Tuning the maximum atomic spin moment of MnAu2 (I4/mmm) by pressure

To establish the pressure at which the maximum atomic spin moment of MnAu2 (I4/mmm) equaled 3.89 μB to within 0.01 μB, a series of AM05 calculations was run in SIESTA. The crystal structures had been relaxed with PBE before these calculations. Only the settings 0, 5, 10 and 15 GPa were available for the calculations.

The starting point was 0 GPa, with a result of 4.00 μB.

With the first result too high at an end of the available range, all remaining candidates lay on a single side. 10 GPa was tried next and gave 3.89 μB. The result was accordingly accepted as matching the target of 3.89 μB, and the search was stopped.